The goal is the share of Cd replaced by Zn at which CdTe (wurtzite) has a lattice parameter a of 4.43 Å, to within 0.02 Å. Each run uses bond-order in LAMMPS 22 Jul 2025. Only 0, 12.5, 50, 75 and 100 % are open to calculation.

The first run, at 100 %, gives 4.26 Å. The result is too low, and the first run sat at the edge of the range. So only one direction is left. Running 75 % gives 4.34 Å. A linear estimate from the last two points gives about 47 %. We run the closest available setting, 50 %, and get 4.43 Å. This meets the target, 4.43 Å, within the tolerance. The search took three runs.